The aim is to find the strain along [110] under uniaxial stress at which K2S (antifluorite) has a transverse strain of 0.5 %, to within 0.1 %. Calculations were carried out with r2SCAN+D3(BJ) in VASP 6.6.1. The available settings are limited to -1.5, -0.75, +0.75 and +1.5 %.

A first calculation at -0.75 % gives a value of 0.2 %. The result up to this point is too low. Given that a crystal that is stretched in one direction usually shrinks across it, the setting -1.5 % is taken next, and it gives 0.5 %. This value meets the target within the tolerance, and the search is therefore complete.